Calculations with LDA in SIESTA were run to find the pressure that brought the lattice parameter c of W2MoO9 (P4/mmm) to 11.27 Å within 0.01 Å. Runs were restricted to 0, 2, 4 and 8 GPa.

The starting point was 2 GPa. The result was 11.30 Å. The last result was too high. The next setting, 4 GPa, was chosen on the side indicated by the fact that pressure usually shortens the lattice parameters. It gave 11.27 Å. The result met the target of 11.27 Å within the tolerance, so no further runs were made.